This search looks for the share of Nb replaced by Mo that brings the density of NbCo2 (cubic Laves) to 9.312 g/cm³ within 0.030 g/cm³. All runs use MACE-MPA-0 in MACE. We can run the calculations at 0, 25, 50, 75 and 100 %, and at no other settings.

Starting at 50 %, the calculation gives 9.478 g/cm³. The result lies above the target. To find out which way to move, a second run is made at 0 %, giving 9.142 g/cm³. From the last two runs, a straight line puts the target at about 25 %. Closest to that is 25 %, with a result of 9.295 g/cm³. This lies within the tolerance, so the search ends here.